The question addressed is at which biaxial strain in the (001) plane the volume per atom of ZrNbN2 (P4/mmm) comes to 11.888 Å³, within 0.030 Å³. It is answered with PW91 calculations in Quantum ESPRESSO. The available settings are limited to 0, +1.2, +2.4 and +3.6 %.

At +1.2 %, a value of 11.662 Å³ is obtained in the first run. Because stretching a crystal usually gives it more volume, and the value so far is too low, the search was moved to +3.6 %. A value of 12.111 Å³ was found.

A straight line through the last two runs reaches the target at about +2.4 %. The nearest available setting, +2.4 %, gives 11.880 Å³. The result is close enough to 11.888 Å³, so the search is ended. In total, three runs were made.